**Crystals of space group C2/m that contain oxygen: search by shortest interatomic distance**

This search goes through 11 crystals of space group C2/m that contain oxygen until one reaches a shortest interatomic distance of 1.99 Å within 0.02 Å. Calculations use PBEsol in the unnamed plane-wave code, one candidate at a time.

The mean atomic mass is available for each candidate beforehand:

```json
[
  {"candidate": "TiO2", "mean atomic mass (u)": 26.62},
  {"candidate": "Nb2O5", "mean atomic mass (u)": 37.97},
  {"candidate": "In2Ge2O7", "mean atomic mass (u)": 44.26},
  {"candidate": "BaBiO3", "mean atomic mass (u)": 78.86},
  {"candidate": "LiMnO2", "mean atomic mass (u)": 23.47},
  {"candidate": "Sc2Si2O7", "mean atomic mass (u)": 23.46},
  {"candidate": "NaRhS2O8", "mean atomic mass (u)": 26.50},
  {"candidate": "AgRhS2O8", "mean atomic mass (u)": 33.57},
  {"candidate": "Ga2O3", "mean atomic mass (u)": 37.49},
  {"candidate": "TaAlO4", "mean atomic mass (u)": 45.32},
  {"candidate": "Ba2TaBiO6", "mean atomic mass (u)": 76.06}
]
```

In earlier results for crystals of space group C2/m that contain oxygen, the shortest interatomic distance is mostly larger where the mean atomic mass is higher. The search relies on this within these crystals.

First, AgRhS2O8 is calculated, giving a shortest interatomic distance of 1.45 Å. The result is below the target. We move to a higher mean atomic mass and try BaBiO3 (78.86 u), which gives 2.13 Å. A straight line through the two latest results suggests a mean atomic mass of about 69.54 u. The next run is for Ba2TaBiO6, at 76.06 u, and gives 1.99 Å. It is the crystal that was looked for, found after three runs.